# LiNbS2 (P6_3/mmc): finding the pressure that gives the wanted isotopically pure lattice thermal conductivity at 300 K

This entry records a search over pressure for LiNbS2 (P6_3/mmc). The target is an isotopically pure lattice thermal conductivity at 300 K of 12.8 W/(m K), within 0.4 W/(m K), and each run is a PET-OMat-S calculation in UPET 0.3.1. The available runs cover 0, 3, 6 and 12 GPa and nothing in between.

The first run, at 0 GPa, gives 12.2 W/(m K). My first run used a setting at one end of the available range, and the value came out too low. That left only the settings on one side. I ran 6 GPa next, and it gave 15.8 W/(m K).

The target lies between the results at 0 GPa and 6 GPa, so I run 3 GPa, between them. It gives 14.0 W/(m K). The search ends without a match. The target, 12.8 W/(m K), falls between the results for the neighbouring settings 0 GPa and 3 GPa, and neither of them is close enough. I list 0 GPa as the nearest, with 12.2 W/(m K). Interpolating linearly between the two, I would expect the target at about 1.0 GPa.

The table below gives every run, in the order in which I ran them.

```
pressure (GPa)  lattice thermal conductivity at 300 K, single isotopes (W/(m K))
0                                                                           12.2
6                                                                           15.8
3                                                                           14.0
```